Screening crystals that contain zinc for a target effective electron mass

I search 11 crystals that contain zinc for an effective electron mass of 0.25 mₑ, within 0.01 mₑ, calculating each candidate in turn with SCAN in VASP.

From earlier calculations I already have the band gap for every candidate:

\begin{tabular}{lr}
\hline
candidate & band gap (eV) \\
\hline
ZnAlPS (R3m) & 2.6 \\
ZnCdSn2O6 (Cm) & 1.4 \\
RbZn2BO3F2 (R32) & 4.0 \\
RbZn2BCl2O3 (R32) & 4.3 \\
ZnSe (P6\_422) & 1.2 \\
ZnPbTe2 (P-4m2) & 0.3 \\
ZnS (wurtzite) & 2.8 \\
MgZn2CdO4 (Pm) & 1.2 \\
RbZn2BH2O3 (R32) & 4.7 \\
ZnBeS2 (P-4m2) & 3.5 \\
K4ZnP2 (R-3m) & 1.3 \\
\hline
\end{tabular}

I choose the next candidate using a trend seen earlier for crystals that contain zinc: where the band gap is larger, the effective electron mass is mostly larger as well. First I calculate ZnSe and get 0.10 mₑ. Below the target. A crystal with a larger band gap comes next, ZnAlPS with 2.6 eV, giving 0.37 mₑ. That is too high, so I take a crystal with a smaller band gap next: ZnCdSn2O6, whose band gap is 1.4 eV. It gives 0.21 mₑ. No untried candidate has a band gap in the window from 1.4 eV to 2.6 eV, which is where the results and the search rule point. I therefore end the search after three runs. The nearest value came from ZnCdSn2O6: 0.21 mₑ.